Candidate search for a specified shear modulus among crystals of space group Cm

This search looked for a crystal among 9 crystals of space group Cm whose shear modulus was 18.03 GPa to within 3.00 GPa. Each candidate was calculated separately with rev-vdW-DF2 in VASP. Values of volume per atom for each candidate, taken from earlier calculations, were as follows.

| candidate | volume per atom (Å³) |
|---|---|
| BiP5 | 21.2 |
| W3TeSe2S3 | 20.1 |
| AlInSe2 | 27.3 |
| SbP5 | 21.0 |
| TiPtSe2S2 | 20.2 |
| In2SeS | 25.3 |
| B3PN2 | 9.7 |
| B3AsN2 | 10.5 |
| AsP5 | 20.0 |

In earlier results for crystals of space group Cm, a lower shear modulus was mostly found where the volume per atom was larger. This trend guided the search. The first candidate was B3PN2, with a shear modulus of 103.72 GPa. To bring the value down toward the target, In2SeS was taken next for its larger volume per atom of 25.3 Å³. The result was 17.48 GPa. This crystal was within the tolerance of the target, and the search ended after two runs.